Among 10 crystals that contain tin, the aim is a volume per atom of 11.51 Å³ (tolerance 0.60 Å³). Candidates are calculated one by one using PBE+D3(BJ) in the unnamed plane-wave code.

Each candidate's mean atomic mass, known in advance, is given in the table.

```
candidate	structure	mean atomic mass (u)
SnSe2	CdI2 type	92.2
SnO2	C2/m	50.2
SnSe	CsCl type	98.8
SnBi2Te4	R-3m	149.6
SnO2	P-3m1	50.2
CoSn	P6/mmm	88.8
SnS	Pnma	75.4
Sn3Se	Fm-3m	108.8
Li2SnF3	P3m1	31.6
SnO2	Pa-3	50.2
```

The choice of the next candidate follows a trend seen in earlier results for crystals that contain tin: a higher mean atomic mass mostly accompanies a larger volume per atom.

We start with SnSe, which gives 23.66 Å³. To lower the result, the search moves to a lower mean atomic mass with Li2SnF3 (31.6 u), which gives 11.70 Å³. No further candidates need to be examined, since this crystal meets the tolerance.